### Density across crystals of space group P4/mmm that contain chlorine: finding a suitable candidate

Target: a density of 2.7 g/cm³, within 0.1 g/cm³. Candidates: 10 crystals of space group P4/mmm that contain chlorine. Method: PET-MAD-S 1.6 in UPET, one crystal per run.

For each candidate the mean atomic mass is known in advance. The values are as follows.

```
candidate	mean atomic mass (u)
Mg2SnPCl3	43.52
Li4BrCl3	26.75
Rb2CuBiCl6	65.62
CsRbClF	68.21
Li4BN2Cl	12.75
CsGeI2Cl	98.96
Na2AlAuCl6	48.26
Na2AlTlCl6	49.00
CsRbPb2Cl6	84.55
In2BrCl	86.25
```

For crystals of space group P4/mmm that contain chlorine, previous results indicate that the density mostly rises with the mean atomic mass: a higher mean atomic mass tends to mean a higher density. The choice of candidate follows this trend.

We start with Li4BN2Cl. It gives 1.2 g/cm³. The result falls short, so we pick Na2AlTlCl6, with a higher mean atomic mass of 49.00 u. Its result is 2.7 g/cm³. This crystal falls within the tolerance of the target, so the search ends with it.